We searched 9 films that contain lanthanum for one with an ionisation energy of 7.067 eV, within 0.100 eV. Each candidate was calculated in turn with r2SCAN in the unnamed code. Earlier calculations provide the band gap for all candidates. The table lists them.

```
candidate         crystal structure                    film  band gap (eV)
LaCoSi(100)                  P4/nmm                   4.0 Å           0.39
LaRhO3(001)                    Pnma                  10.9 Å           0.45
La5Bi5S2O18(001)                  –  10 Å, S at the surface           0.72
KLaTiO4(100)                 P4/nmm                   5.7 Å           2.76
LaBiO4(001)                    C2/c                   6.2 Å           1.24
La2SeNF(110)                   C2/m                  11.4 Å           2.33
La5As4P(010)                   Immm                   6.1 Å           0.37
LaTaO4(010)                    P2/c                  17.0 Å           4.40
LaTaSiGeO8(100)               I-4m2                   3.5 Å           2.37
```

The choice of candidates followed a trend from earlier results for films that contain lanthanum. In these, the band gap and the ionisation energy mostly rise together. For LaTaSiGeO8(100), the first candidate, the ionisation energy is 6.957 eV. The value is too low. The next candidate, KLaTiO4(100), has a larger band gap of 2.76 eV and gives 4.422 eV. For KLaTiO4(100), the value went the wrong way. The band gap alone does not decide the result. To raise the result, we chose LaTaO4(010), whose band gap is larger (4.40 eV). This gives 7.032 eV. The result is within the tolerance, so the search ends with this crystal after three runs.